For Ag (bcc), the lattice parameter a depends on the pressure. Using EAM in LAMMPS, we search for the pressure that gives 3.2261 Å, within 0.0040 Å. Consider only 0, 2.5, 5, 7.5 and 10 GPa, since runs at any other setting are not possible here.

The run at 0 GPa returns 3.2518 Å. The value so far is too high. Since pressure usually shortens the lattice parameters, the next setting is 5 GPa. It gives 3.2040 Å. A linear estimate based on the last two runs gives about 2.7 GPa. At 2.5 GPa, the nearest available setting, the result is 3.2266 Å. The result is within the tolerance of the target value, so no further run is needed. The search took three runs.